The aim is to find which of 13 crystals of space group Pm has a volume per atom of 30.024 Å³, within 0.700 Å³. The volume per atom is calculated for one candidate at a time with PET-OMat-S in UPET.

Each candidate's mean atomic mass is known in advance and is given in the following table.

| candidate | mean atomic mass (u) |
|---|---|
| Ti3NiPd4Si8 | 53.3 |
| MgCd3O4 | 53.2 |
| Cu3TeSe | 79.4 |
| YGa3N4 | 44.3 |
| Hf3VAlSi3 | 87.2 |
| Zn7HgTe7Se | 101.9 |
| ScAl2InN4 | 33.7 |
| Co3W3Si2GeSn | 97.6 |
| Mg2CdCoO4 | 35.5 |
| SiSn | 73.4 |
| TiTa2Nb3C6 | 63.4 |
| Cd4TeSe2S | 95.9 |
| NiPtIr2Si4 | 93.8 |

Among crystals of space group Pm, a higher mean atomic mass has mostly come with a larger volume per atom in earlier results. The search used this to decide which candidate to try.

The first calculation, for SiSn, gives 27.779 Å³.

The value lies below the target. The next candidate, Cu3TeSe, has a higher mean atomic mass of 79.4 u and gives 18.422 Å³.

The result of Cu3TeSe goes against the rule of thumb and lies further from the target, so the mean atomic mass does not explain everything. The search continues. Since the value is too low, the next candidate is Zn7HgTe7Se, with a higher mean atomic mass of 101.9 u. Its result is 29.667 Å³.

The result matches the target of 30.024 Å³ within the tolerance, so this crystal is the one sought.